The mean nearest-neighbour distance of ScS (rock salt) depends on the biaxial strain in the (111) plane. Using PBEsol in GPAW 26.7.0, we search for the setting that brings it to 2.574 Å, within 0.002 Å. Calculations can be carried out only at the following settings: 0, +1.5, +3 and +4.5 %.

At +4.5 %, the calculation yields 2.614 Å. It is known that stretching a crystal usually moves its atoms apart. With the present value too high, the search therefore continues with +1.5 %, and the result is 2.585 Å.

From the last two runs, a linear estimate gives about +0.4 %. The next run is made at 0 %, the setting closest to it, with the result 2.573 Å. This result lies within the tolerance of the target, and the search ends here.

A complete list of the runs, given in the order in which they were performed, appears in the table below.

```
strain (%)  mean nearest-neighbour distance (Å)
4.5                                       2.614
1.5                                       2.585
0                                         2.573
```